Finding the right strain along [0001] under uniaxial stress for a target minimum direct gap of GaAl3N4 (P3m1)

The question here: at what strain along [0001] under uniaxial stress does the minimum direct gap of GaAl3N4 (P3m1) reach 3.595 eV, within 0.010 eV? We answer it with PBEsol calculations in PySCF 2.15.1. Before these calculations, the crystal structures were relaxed with a different method, LDA. In this set of calculations, runs are possible at -0.8, 0, +0.8 and +1.6 % and nowhere in between.

The first run, at +1.6 %, gives 3.351 eV.
We started at the edge of the range and landed too low. From here the search can only go one way, so we try +0.8 %. This gives 3.435 eV.
From a linear estimate, the target should lie near −0.72 %. The closest setting available is −0.8 %, giving 3.590 eV.
This is within the tolerance, and no further runs are needed.